Calculations with PBEsol in Quantum ESPRESSO were used to establish the share of O replaced by S at which BeO (P4_2/mnm) attained a lattice parameter c of 2.699 Å, with a tolerance of 0.040 Å. The grid of settings comprised 0, 25, 87.5 and 100 % only.

The initial setting was 100 %, giving 3.441 Å. Since the result from the extreme setting used first was too high, all remaining candidates lay on one side of it. The run with 25 % followed and yielded 2.876 Å.

A straight line through the last two runs reached the target at about 2 %. The nearest available setting was 0 %, which gave 2.690 Å. The value was within the tolerance, and the search was complete after three runs.